This example searches 10 crystals of space group P-6m2 that contain platinum for a Young's modulus of 137.4 GPa, within 9.0 GPa. Using UPET with PET-OMat-S, we calculate the candidates one by one. The following table shows the formation energy of the candidates, as found in earlier calculations.

| candidate | formation energy (eV/atom) |
|---|---|
| NiCu6Pt | -0.043 |
| TiAgPt2 | -0.431 |
| NiPd2PtGe2 | -0.350 |
| Mn3Pt2Re3 | -0.139 |
| Pt3Ru3W2 | -0.176 |
| SrAlPt | -0.804 |
| Ag4PtIr3 | 0.272 |
| Co3Pt2Re3 | -0.021 |
| Ag4Pt3Ir | 0.075 |
| DyFePt4 | -0.567 |

Earlier results for crystals of space group P-6m2 that contain platinum show that those with a higher formation energy mostly have a higher Young's modulus, and this guides the choice of candidates.

The first candidate is Ag4Pt3Ir, with a Young's modulus of 153.9 GPa. This is above the target. A lower formation energy should help. NiCu6Pt has a formation energy of -0.043 eV/atom, and its result is 137.5 GPa. Since the result lies within the tolerance of the target, this is the crystal we were searching for.